A search among crystals that contain oxygen for a given band gap

Among 15 crystals that contain oxygen, one with a band gap of 4.1 eV, within 0.1 eV, is sought. Calculations with revTPSS in VASP 6.6.1 are run one candidate at a time.

The table below shows the formation energy for each candidate. The values come from earlier calculations.

```
candidate,structure,formation energy (eV/atom)
HgAs2O6,P-31m,-1.03
HfPbO3,P4mm,-2.60
HfPbO3,cubic perovskite,-2.58
Ba2ZrSnO6,Fm-3m,-2.86
Hf2SiSnO8,I-4m2,-2.75
Mg2ZnCdS2O2,Pm,-1.43
Sr2LaNbO6,I4/m,-2.93
Th2SiGeO8,I-4m2,-3.10
K2TaNbO6,P4mm,-2.57
K2TaBiO6,P4/mmm,-1.84
KLaSn2O6,P4/mmm,-2.18
Li2TaAsO6,R-3,-2.07
LaScAl2O6,P-3m1,-3.12
LaYAl2O6,Imm2,-3.39
Na2TaNbO6,Fm-3m,-2.53
```

Among crystals that contain oxygen, a higher formation energy mostly goes with a smaller band gap. This follows from earlier results and guides the search.

The first candidate is K2TaNbO6. Its band gap comes out at 1.7 eV. This is too low, so the next candidate has a lower formation energy: LaYAl2O6, with -3.39 eV/atom. It gives 4.1 eV. This crystal is the one we looked for. The search ends here.